The task is to find, among 11 crystals of three elements, a crystal with a volume per atom of 13.5 Å³, to within 1.0 Å³, calculating one candidate at a time with PBE in VASP 6.6.1.

We already know the mean atomic mass of all the candidates:

```
candidate                  mean atomic mass (u)
Ga2Ge2Se3 (P-62m)                            75
HoSiI4 (F-43m)                              117
Al2Ga3P5 (I-4m2)                             42
Mg3CdSe4 (P4/mmm)                            63
SnBiF3 (cubic perovskite)                    77
In4SbAs3 (Cm)                               101
Al3Ga3N2 (P-3m1)                             40
AlB2As3 (Cmmm)                               46
SmZn3I2 (Cmmm)                              100
HoSiI4 (P-6m2)                              117
BaMg2Sb2 (P-3m1)                             86
```

Among earlier results for crystals of three elements, those with a higher mean atomic mass mostly have a larger volume per atom, so that is what guides the choice here.

The first candidate is SnBiF3, with a volume per atom of 20.3 Å³.

The result is too high, so a crystal with a lower mean atomic mass comes next: AlB2As3, with a mean atomic mass of 46 u. It gives 16.1 Å³.

The value lies above the target. A crystal with a lower mean atomic mass should help, so Al3Ga3N2 (40 u) is next, giving 13.3 Å³.

So the search stops here, since this crystal is the one we were after, found after three runs.